This search asks which biaxial strain in the (001) plane gives FeCoB2 (P2_1/m) a volume per atom of 7.918 Å³, with a tolerance of 0.010 Å³. The answer comes from a series of calculations with PET-OMat-S in UPET 0.3.1. Only -1.6, -0.8, 0, +0.8 and +1.6 % are available as settings for the runs, and any answer must be chosen from among them.

To get started, we calculate at +1.6 % and obtain 7.980 Å³. Since the result so far is too high and since stretching a crystal usually gives it more volume, the sensible next step is +0.8 %. Running it gives 7.911 Å³. This is close enough to 7.918 Å³ to count as a match, so no further runs are needed. In total we made two runs.